Problem: find the biaxial strain in the (0001) plane for which the volume per atom of Si3Sn2C (P3m1) equals 22.004 Å³ within a tolerance of 0.080 Å³. Calculations use r2SCAN in GPAW 26.7.0. Consider only 0, +1.5, +3 and +4.5 %, since runs at any other setting are not possible here.

The run at +1.5 % returns 21.436 Å³. The current result is too low. It is known that stretching a crystal usually gives it more volume. The search therefore moves to +3 %, which gives 21.957 Å³. The value is accepted. In total, two runs were made.